The aim is to find the strain along [11-20] under uniaxial stress at which the volume per atom of Al3GaO6 (R-3) reaches 8.90 Å³, within 0.01 Å³, using PET-OMAD-S calculations in UPET. We can run the calculations at -1, 0, +1 and +2 %, and at no other settings.

A first run at 0 % comes out at 8.86 Å³. So far the result is too low. It is known that stretching a crystal usually gives it more volume. Following this, the search moves to +2 % and obtains 8.94 Å³.

The linear estimate through the last two points is about +1.0 %. At +1 %, the nearest setting available, the result is 8.90 Å³. Being within the tolerance, this result concludes the search.

All of the runs mentioned above appear in the following table, in the order they were carried out.

```
strain (%),volume per atom (Å³)
0,8.86
2,8.94
1,8.90
```